This search aims to identify, among 11 crystals of the Cu3Au type, one whose density of states near the Fermi level equals 0.49 states/eV per atom within 0.05 states/eV per atom. The density of states near the Fermi level of each candidate is computed individually with WC in GPAW.

For each candidate, the mean nearest-neighbour distance has already been calculated. The values are as follows.

```
candidate,mean nearest-neighbour distance (Å)
TiIr3,2.7160
MnAu3,2.8779
Fe3Ni,2.4734
Ni3Pt,2.5532
Ni3Pd,2.5433
MnPd3,2.7342
GaAu3,2.8899
Cu3Pd,2.5938
MgAu3,2.8997
ZrHg3,3.0974
LaBi3,3.4955
```

Among crystals of the Cu3Au type, earlier results indicate that a larger mean nearest-neighbour distance mostly goes with a lower density of states near the Fermi level. The search uses this as a guide. The search starts with TiIr3, for which the calculation gives 0.69 states/eV per atom. The result lies above the target. Moving to a larger mean nearest-neighbour distance, the next candidate is MnAu3 (2.8779 Å), which gives 0.56 states/eV per atom. On a linear estimate from the last two results, the target corresponds to a mean nearest-neighbour distance of about 2.9651 Å. The nearest remaining candidate is MgAu3, with 2.8997 Å. It gives 0.32 states/eV per atom. Since the value falls short of the target, the next candidate should have a smaller mean nearest-neighbour distance. The calculation for GaAu3, whose mean nearest-neighbour distance is 2.8899 Å, gives 0.38 states/eV per atom. This concludes the search without a suitable crystal. The computed values, read together with the search rule, indicate that the wanted mean nearest-neighbour distance lies between 2.8779 Å and 2.8899 Å. The list of untried candidates contains none in that range. The nearest result was 0.56 states/eV per atom, found for MnAu3.